Search for the biaxial strain in the (110) plane that brings the volume per atom of ZrSiO4 (F-43m) to 23.11 Å³, within 0.01 Å³, using PBEsol calculations in the unnamed code. The available settings are -1.5, -1, -0.5 and 0 %. No runs are possible between or beyond them.

Run 1, at -0.5 %, gives 23.26 Å³. As the value is too high and stretching a crystal usually gives it more volume, the search moves to -1.5 %. This gives 23.10 Å³.

This is close enough to 23.11 Å³, so the search ends here, after two runs. An interpolation between the runs puts the exact value of 23.11 Å³ at about -1.438 %.